### The biaxial strain in the (111) plane at which Mg4TeSe3 (Pm-3m) reaches a target in-plane stress

For Mg4TeSe3 (Pm-3m), we search for the biaxial strain in the (111) plane that gives an in-plane stress of -2.7 GPa within 0.3 GPa. The calculations use r2SCAN in the unnamed plane-wave code. Calculations are possible at -2, -1, +1 and +2 % and at no intermediate or further settings.

We start at -1 % and obtain -1.4 GPa. The current result is too high. It is known that more stretching needs more tensile stress. The search accordingly steps to -2 %, where the value becomes -2.9 GPa. At -2 % we reach -2.9 GPa, close enough to -2.7 GPa, so the search stops after two runs.